# Search of crystals of space group P-4m2 for a target band gap

Which of 10 crystals of space group P-4m2 has a band gap of 2.37 eV within 0.10 eV? Candidates are calculated one at a time with optB88-vdW in CP2K. For each candidate, volume per atom is already available from earlier calculations:

```
candidate	volume per atom (Å³)
In2AsP	28.307
NbSiC2	12.581
LaTaO4	12.670
AlBP2	16.090
GaAlAs2	23.825
YTaO4	11.463
Ca3LaSi8	21.427
AlBAs2	18.701
AlBN2	8.162
TaAlO4	9.942
```

Within crystals of space group P-4m2, earlier results link a larger volume per atom to a smaller band gap in most cases. The selection relies on this.

1. First run: LaTaO4, giving 2.06 eV.
2. The result is below the target, so the next candidate has a smaller volume per atom: YTaO4, at 11.463 Å³. It gives 2.41 eV.

The target of 2.37 eV is met by this crystal, and the search stops here.